Task: find the strain along [001] under uniaxial stress at which HfN (rock salt) has a mean nearest-neighbour distance of 2.2487 Å, give or take 0.0005 Å. Each run uses optB86b-vdW in VASP. Runs are only possible at 0, +1, +2 and +3 %.

The first run is at +1 %. It gives 2.2547 Å. That is too high. A second point is needed to see the trend. At +2 % the value is 2.2516 Å. Fit a straight line to the last two points. It meets the target at about +2.9 %. So the next run is at +3 %, the nearest setting, and gives 2.2487 Å. This meets the target of 2.2487 Å. We stop here.